# Finding the biaxial strain in its plane at which PbPS3 (single layer) reaches the wanted electron affinity

I wanted to find the biaxial strain in its plane at which PbPS3 (single layer) has an electron affinity of 4.170 eV (tolerance 0.020 eV), so I ran GPAW 26.7.0 with PBE at several settings. I can't choose the setting freely. The runs can be done at 0, +1, +2 and +4 % and at no other values.

The first calculation was at 0 %. It came out at 4.065 eV. The value from my first run was too low, and that run had used the last setting available in that direction. That left one side only, so I tried +1 % and got 4.165 eV. This meets the target of 4.170 eV within the tolerance, and I ended the search after two runs.